At what biaxial strain in the (001) plane is the volume per atom of V4GaS8 (F-43m) equal to 17.362 Å³, within 0.030 Å³? We answer with r2SCAN runs in VASP 6.6.1. Only the settings -1.5, -0.75, 0, +0.75 and +1.5 % can be used for runs.

Run 1, at 0 %, gives 17.202 Å³. With the value too low and given that stretching a crystal usually gives it more volume, the search moves to +1.5 %. Result: 17.502 Å³. A straight line through the last two runs reaches the target at about +0.80 %. The nearest available setting is +0.75 %, which gives 17.354 Å³. This is within the tolerance, and the search stops here, after three runs.